**Candidates among crystals of space group Pmm2 with a prescribed maximum atomic spin moment**

Among 14 crystals of space group Pmm2, one with a maximum atomic spin moment of 0.87 μB, within 0.10 μB, was searched for by calculating candidates one by one with PBEsol in SIESTA.

Below, the candidates are listed together with their mean nearest-neighbour distance, taken from earlier calculations.

```
candidate	mean nearest-neighbour distance (Å)
CoRu	2.4873
CaMgMn2Bi4	2.9951
LaCoSO2	2.0662
Mn2FeCu4Pt	2.5568
Co3NiPdPt	2.4682
Co2AgSn	2.6535
Mn3NiPdPt	2.5973
TaFePb2O6	2.0953
Hf2TiVO8	1.9628
FeCo2Pd3	2.5382
Sr2Mn2SiGe	2.7456
Mn2FePd4Pt	2.6490
Co2NiCu	2.4493
CoCu2Ag	2.5323
```

For crystals of space group Pmm2, earlier results indicate that the maximum atomic spin moment is mostly larger where the mean nearest-neighbour distance is larger. This served as a guide in the search.

1. Starting with TaFePb2O6, we obtain a maximum atomic spin moment of 3.42 μB.
2. Being too high, the value calls for a smaller mean nearest-neighbour distance. For Hf2TiVO8, with 1.9628 Å, the result is 0.92 μB.

Since its value matches the target of 0.87 μB within the tolerance, this crystal is the one that was looked for.